Searching among crystals of two elements for a target minimum direct gap

The task is to find, among 14 crystals of two elements, a crystal whose minimum direct gap is 4.021 eV, within 0.200 eV. Each candidate is calculated in turn with PBE+rVV10L as implemented in VASP 6.6.1.

Earlier calculations provide the volume per atom for every candidate. These values are collected below.

| candidate | structure | volume per atom (Å³) |
|---|---|---|
| AlN | rock salt | 8.39 |
| SiC | wurtzite | 10.46 |
| MgI2 | CdI2 type | 35.00 |
| BN | NiAs type | 5.42 |
| Bi2Te3 | R-3m | 34.78 |
| MoS2 | R3m | 18.16 |
| SrTe | rock salt | 37.24 |
| HfO2 | P2_1/c | 11.56 |
| AlAs | zinc blende | 23.35 |
| MgO | rock salt | 9.48 |
| Si5Ge3 | P3m1 | 21.49 |
| SiC | P3m1 | 10.46 |
| Ge3N4 | I-43d | 11.49 |
| CaTe | rock salt | 32.07 |

Among crystals of two elements, a larger volume per atom has mostly gone together with a smaller minimum direct gap in earlier results, and the choice of candidates is guided by this. Starting with BN, we obtain a minimum direct gap of 5.105 eV. Since the result is too high, the next candidate should have a larger volume per atom. We choose HfO2, with 11.56 Å³, and obtain 4.071 eV. The search thus ends with this crystal, which meets the target within the tolerance.